Finding a crystal with a given effective electron mass among crystals of three elements

I wanted to find which of 10 crystals of three elements has an effective electron mass of 0.18 mₑ, within 0.04 mₑ, calculating the effective electron mass for one candidate at a time with PBEsol in VASP 6.6.1.

I start from the band gap of the candidates, which earlier calculations have already determined. The values are listed below.

| candidate | structure | band gap (eV) |
|---|---|---|
| Zr3SiO8 | Amm2 | 3.4 |
| KGaO2 | R-3m | 3.3 |
| Ga4SiO8 | C2/m | 2.6 |
| K4HI3 | Pm-3m | 3.0 |
| CsCaBr3 | cubic perovskite | 4.4 |
| Ca3PbO4 | C2/m | 2.6 |
| GaAlSb2 | Pm | 0.4 |
| KLaS2 | R-3m | 2.5 |
| Ca3SeO2 | I4/mmm | 2.1 |
| NaYbS2 | R-3m | 2.2 |

To choose among the candidates, I rely on earlier results for crystals of three elements, which show that those with a larger band gap mostly have a larger effective electron mass.

My first calculation was for Ca3PbO4. It gave 1.53 mₑ. To bring the value down, I picked GaAlSb2, with a smaller band gap (0.4 eV), and got 0.04 mₑ. Since the value falls short of the target, I took Ca3SeO2, whose band gap is larger at 2.1 eV. The result was 0.34 mₑ. I stopped after three runs without finding the crystal. Given the search rule and my results, its band gap should lie between 0.4 eV and 2.1 eV, and every untried candidate falls outside that range. The best I reached was 0.04 mₑ for GaAlSb2.